This search concerns CdF2 (fluorite): which thickness of a film with (111) faces brings its minimum direct gap to 3.148 eV, within 0.005 eV? Each run is a calculation with PBEsol+D3(BJ) in GPAW 26.7.0. The crystal structures had been relaxed beforehand with a different method, PBE. The runs are restricted to the settings 9.5, 12.7, 15.9 and 19 Å. Intermediate values cannot be computed.

The initial run at 9.5 Å gives a value of 3.229 eV. The first value, obtained at the extreme setting, exceeds the target. Only one side is left open, and the next run, with 12.7 Å, gives 3.178 eV. The change was in the right direction but too small. A run further on, at 19 Å, gives 3.120 eV. Since the results at 12.7 Å and 19 Å bracket the target, 15.9 Å is taken next. The result is 3.146 eV. The target is 3.148 eV, and this result falls within the tolerance. The search ends after four runs.